We now ask at which biaxial strain in the (001) plane the density of MgZnSi2N4 (P2_1) reaches 3.972 g/cm³, to within 0.006 g/cm³, and we answer this with calculations using PBEsol in VASP. In answering this, we are restricted to the settings at which a run can be made, namely -0.75, 0, +0.75 and +1.5 %.

We begin at 0 %, where the calculation yields 4.005 g/cm³. To correct a value that is too high, we use the fact that stretching a crystal usually lowers its density. It points to +0.75 % as the next setting, for which we find 3.968 g/cm³. That falls within the tolerance, so no further runs are needed, and the search is complete after two runs. If we interpolate between the runs, the value of exactly 3.972 g/cm³ corresponds to about +0.669 %.